**Pressure required for a target minimum direct gap in InGaZnO4 (R3m)**

For InGaZnO4 (R3m), runs with r2SCAN+D3(BJ)-ATM in the unnamed plane-wave code were used to locate the pressure that gives a minimum direct gap of 1.84 eV ± 0.01 eV. Results exist for the settings 0, 2.5, 5 and 10 GPa only. Intermediate settings were not computed.

The first run, at 0 GPa, gives 1.79 eV. A value that is too low at the outermost setting leaves only one direction open. This was the outcome of the first run, and the search continued with 5 GPa, which gave 1.89 eV.

A linear estimate from the last two results places the target near 2.5 GPa. The closest setting, 2.5 GPa, gives 1.84 eV. This value lies within the tolerance of the target, and the search stops after three runs.